### Matching a wanted linear thermal expansion coefficient at 300 K within crystals of space group Cmcm

Using PET-OMAD-S in UPET 0.3.1, we calculate the linear thermal expansion coefficient at 300 K of 9 crystals of space group Cmcm one after the other until one of them comes within 0.80 ×10⁻⁶/K of 8.97 ×10⁻⁶/K. We start from results that are already available. Earlier calculations give the following values of Debye temperature for the candidates.

| candidate | elastic Debye temperature (K) |
|---|---|
| HfPt | 243 |
| SrSn | 203 |
| VAlO4 | 725 |
| NiB | 653 |
| HfSi | 361 |
| YSi | 433 |
| YGe | 348 |
| K2AgP | 221 |
| InCl | 146 |

In crystals of space group Cmcm, as earlier results show, the linear thermal expansion coefficient at 300 K mostly decreases as the Debye temperature becomes higher. This served as our guide in the search.

The search begins with NiB. Its linear thermal expansion coefficient at 300 K is 7.96 ×10⁻⁶/K. The result is below the target. We therefore pick YSi, whose Debye temperature is lower at 433 K, and obtain 9.06 ×10⁻⁶/K. Since this crystal meets the target, we stop here.